## Matching a required density within crystals of two elements

The aim is to find which of 13 crystals of two elements has a density of 2.4 g/cm³, to within 0.2 g/cm³. The density is calculated for one candidate at a time with PBE in VASP. Each candidate's mean atomic mass is available beforehand and is given in the table.

```
candidate,structure,mean atomic mass (u)
Ta4N,Im-3m,147.56
LiSn2,cubic Laves,81.45
HfS4,P6/mmm,61.35
Sc4Al,I4/m,41.36
PrO,rock salt,78.45
Na2Pd,P-3m1,50.80
Cu2O,antifluorite,47.70
Be4S,Cm,13.62
HgS2,C2/m,88.24
Ti36H,C2/m,46.60
Si2Sn,C2,58.29
ScIn4,P-1,100.85
PC,P-3m1,21.49
```

Earlier results for crystals of two elements show that those with a higher mean atomic mass mostly have a higher density, which guides the choice of candidate. Ti36H is tried first and gives 4.6 g/cm³. Since this lies above the target, the next candidate is PC, with a lower mean atomic mass of 21.49 u. It gives 2.5 g/cm³. The search is complete after two runs, as this is the crystal sought.